To identify a crystal with a maximum zone-centre phonon frequency without LO shift of 751 cm⁻¹ (tolerance 20 cm⁻¹) among 10 crystals of three elements, candidates were calculated sequentially with PET-OMat-S in UPET.

Candidates and their known mean atomic masses:

| candidate | mean atomic mass (u) |
|---|---|
| NiCuIr (Fmm2) | 104.82 |
| MgWN2 (P6_3/mmc) | 59.04 |
| Li2MgPb (P6_3/mmc) | 61.35 |
| Al5RhW2 (P4/mmm) | 75.69 |
| GaCu6Bi (P-6m2) | 82.50 |
| ReMoO6 (P4/mbm) | 47.27 |
| In2SN (R-3m) | 68.93 |
| Al2AgAu (Cmmm) | 89.70 |
| RuMoS5 (I4mm) | 51.05 |
| La2GaIn (P4/mmm) | 115.59 |

Earlier results for crystals of three elements show that those with a higher mean atomic mass mostly have a lower maximum zone-centre phonon frequency without LO shift. This guides the choice of candidates.

Starting with GaCu6Bi, the result is 209 cm⁻¹.

Since the value is below the target, ReMoO6 is chosen next for its lower mean atomic mass of 47.27 u. It yields 1009 cm⁻¹.

A straight line through the last two results puts the target at a mean atomic mass of about 58.63 u. Of the remaining candidates, MgWN2 comes nearest (59.04 u), and it gives 763 cm⁻¹.

This crystal is the one sought, and the search ends.